Among 13 crystals that contain carbon, I am looking for one with a transverse speed of sound of 4.0 km/s, within 0.1 km/s. I calculate the transverse speed of sound one candidate at a time with SevenNet-l3i5 in SevenNet 0.13.0.

The mean atomic mass of each candidate is already known and is listed below.

| candidate | structure | mean atomic mass (u) |
|---|---|---|
| NbSiC2 | R3m | 36.3 |
| V4CN3 | Pm-3m | 32.2 |
| ZrVWC2 | R3m | 70.0 |
| HfWSiC | R3m | 100.6 |
| Hf3Nb3Al6C10 | P-3m1 | 49.8 |
| WMoC | R3m | 97.3 |
| HfCrCN | R3m | 64.1 |
| Ta2NbV2C5 | Immm | 61.7 |
| Hf4Al2CN | P-3m1 | 99.2 |
| ZrNb3C2N2 | P-3m1 | 52.7 |
| TaC | rock salt | 96.5 |
| ZrNbC | R3m | 65.4 |
| HfNbC2 | P-6m2 | 73.9 |

To choose the next candidate, I relied on earlier results for crystals that contain carbon: in these, a higher mean atomic mass mostly comes with a lower transverse speed of sound.

1. I started with ZrNb3C2N2. Its transverse speed of sound comes out as 4.3 km/s.
2. The value is above the target. I therefore chose Ta2NbV2C5, with its higher mean atomic mass of 61.7 u, and got 4.0 km/s.

This crystal is the one that matches the target of 4.0 km/s, so the search is complete.